### How to find the share of Se replaced by S that gives ZrHfSe4 (single layer) a wanted lattice parameter b

Using PBEsol in VASP 6.6.1, we calculate the lattice parameter b of ZrHfSe4 (single layer) at several settings of the share of Se replaced by S, looking for the one that gives 6.300 Å within 0.009 Å. Runs are available at 0, 37.5, 62.5, 75 and 100 % and at no other settings.

The first run, at 37.5 %, gives 6.375 Å.

That is too high. With one run we cannot yet tell which way to go, so we try 75 % next and get 6.302 Å. This result is close enough to the target, so the search stops after two runs.